## Finding the strain along [0001] under uniaxial stress that gives SiGeSn2 (P3m1) the wanted Fermi velocity

The question was which strain along [0001] under uniaxial stress brings the Fermi velocity of SiGeSn2 (P3m1) to 4.507 ×10⁵ m/s, give or take 0.020 ×10⁵ m/s. I answered it with LAK runs in VASP. Before these runs, the structures were relaxed with a different method, PBE. Keep in mind that the settings are limited to 0, +1, +2 and +3 %.

I began with a run at 0 %. It came out at 4.282 ×10⁵ m/s. Since the first setting sits at the edge of the range and fell short, only one direction is open. I ran +1 % next. The result is 4.359 ×10⁵ m/s. A straight line through the two latest results hits the target near +2.9 %. The nearest setting is +3 %, and there the result was 4.717 ×10⁵ m/s. From the last two runs, a linear estimate gives roughly +1.8 %. So I ran +2 %, the nearest setting. That gave 4.509 ×10⁵ m/s. This lies within the tolerance of the target. The search took four runs.

For reference, this is the full list of runs in the order they were done.

```
strain (%)  mean Fermi velocity (×10⁵ m/s)
0                                    4.282
1                                    4.359
3                                    4.717
2                                    4.509
```